## Search among crystals that contain arsenic for a target band gap

This search determines which of 12 crystals that contain arsenic reaches a band gap of 1.854 eV within 0.080 eV. The band gap is obtained with HSE06 in VASP 6.6.1, for one candidate per run. Prior to these calculations, all structures were relaxed with r2SCAN. Candidates and their known mean atomic mass:

<table>
<tr><th>candidate</th><th>mean atomic mass (u)</th></tr>
<tr><td>Cs5Cd2As3 (I4/mmm)</td><td>111.4</td></tr>
<tr><td>Al2Ga5Bi3As4 (R3m)</td><td>94.9</td></tr>
<tr><td>TiRhAs (half-Heusler)</td><td>75.2</td></tr>
<tr><td>ZnInAsTe (R3m)</td><td>95.7</td></tr>
<tr><td>AlIn7As8 (P-42m)</td><td>89.4</td></tr>
<tr><td>Mg2AsN3 (Cmc2_1)</td><td>27.6</td></tr>
<tr><td>B2AsP (P-4m2)</td><td>31.9</td></tr>
<tr><td>In3AgSbAsSe2 (Pm)</td><td>100.9</td></tr>
<tr><td>Mg3As2 (P4_2/nmc)</td><td>44.6</td></tr>
<tr><td>TaNb3As2P2 (Cm)</td><td>83.9</td></tr>
<tr><td>Al2GaAs3 (I-4m2)</td><td>58.1</td></tr>
<tr><td>In6AsN5 (P31m)</td><td>69.5</td></tr>
</table>

The choice is guided by earlier results for crystals that contain arsenic: in these, the band gap is mostly smaller where the mean atomic mass is higher. Starting with ZnInAsTe, the calculation yields a band gap of 0.965 eV. To raise the result, TiRhAs is chosen, whose mean atomic mass is lower (75.2 u). Its value is 1.651 eV. The two most recent results, on a straight line, reach the target at a mean atomic mass of approximately 69.1 u. Calculated next: In6AsN5 (69.5 u), with 0.378 eV. Contrary to the guiding assumption, In6AsN5 gives a value further from the target. Mean atomic mass alone does not account for the result. Further candidates are calculated. Since the value falls short of the target, the search moves to a lower mean atomic mass. B2AsP, at 31.9 u, gives 1.811 eV. The search is complete: the crystal sought has been identified after four runs.